The goal was to identify which of 12 crystals of space group P4/mmm has a band gap of 7.81 eV to within 0.20 eV. For this purpose, the band gap was calculated with HSE06@PBE in GPAW, one candidate after another. Prior to these calculations, the crystal structures were relaxed with PBEsol. The known values of the mean atomic mass for the candidates are collected in the following table.

```
candidate   mean atomic mass (u)
MgPbF4                     51.25
Ca2SeO                     43.78
Ba2SrSn3O9                 57.49
SrPbF4                     61.80
K2ClF                      33.16
KNaF2                      25.02
YBi2ClO4                   75.79
BaHf2PbO6                  79.75
BaNa4S2Cl2                 40.48
Cs2LiGaCl6                 55.52
Ba3HfSn2O9                 64.79
NbAlPb2O6                  63.03
```

Since earlier results for crystals of space group P4/mmm show that a smaller band gap is mostly found where the mean atomic mass is higher, the search was directed accordingly.

The initial calculation, for YBi2ClO4, gives 2.37 eV. As the value lies below the target, the search continued with KNaF2, which has a lower mean atomic mass of 25.02 u and gives 7.82 eV. The crystal thus meets the target of 7.81 eV within the tolerance and is the one the search was aimed at.